Search of crystals that contain oxygen for a crystal of given volume per atom

This brief looks among 11 crystals that contain oxygen for one with a volume per atom of 15.974 Å³, with a tolerance of 0.300 Å³. Runs use PBEsol in VASP, one candidate at a time.

Each candidate's mean atomic mass is known in advance. The table gives it.

| candidate | structure | mean atomic mass (u) |
|---|---|---|
| Lu2GaInO6 | P-6m2 | 63.0 |
| La2O3 | R-3 | 65.2 |
| TiWSi2O8 | Imm2 | 34.7 |
| BaSrMo2O8 | I-4 | 45.4 |
| CuAg3O2 | R-3m | 69.9 |
| CrWMo2O12 | P1 | 38.7 |
| KCu6AgO4 | R-3m | 49.4 |
| ZnGa4CdO8 | F-43m | 41.8 |
| WMoS3O | P1 | 65.3 |
| LuScAl2O6 | Imm2 | 37.0 |
| HfTiO4 | Cmmm | 48.4 |

Guide for the choice: in earlier results for crystals that contain oxygen, crystals with a higher mean atomic mass have mostly had a larger volume per atom.

First, WMoS3O: 15.441 Å³. Since the value falls short, I move to a higher mean atomic mass and choose CuAg3O2 (69.9 u). The result is 16.082 Å³. This is the crystal I was looking for, so the search ends here.